Among 14 crystals of three elements, we look for a volume per atom of 9.9 Å³, within 0.7 Å³. Calculations with PBE+U in VASP 6.6.1 test the candidates one after another.

The table lists the known mean atomic mass of each candidate:

```
candidate         mean atomic mass (u)
Eu5Zn2Ga7 (Cmcm)                  98.5
Eu2In3Au (Cmcm)                  140.9
VPO4 (Cmcm)                       24.3
Li4VO4 (Cmcm)                     15.9
Ti2Mn2O7 (C2/m)                   28.9
EuY2Ni (Pnma)                     97.1
Fe2As2O7 (C2/m)                   34.0
GdAuGe3 (Cmmm)                   114.4
Ni5ReO8 (Cm)                      43.4
Mn2Pb3O6 (R-3c)                   75.2
MnInO3 (P6_3cm)                   43.6
LiEuSn (P6_3mc)                   92.5
Rb3VF7 (P4/mbm)                   40.0
CoNi6O8 (I4/mmm)                  35.9
```

Earlier results for crystals of three elements show a trend. Those with a higher mean atomic mass mostly have a larger volume per atom. This guides the choice. For LiEuSn, the first candidate, the calculation gives 27.8 Å³. That is too high. So a crystal with a lower mean atomic mass comes next: Li4VO4, whose mean atomic mass is 15.9 u. It gives 10.1 Å³. This is within the tolerance. It is the crystal we were looking for.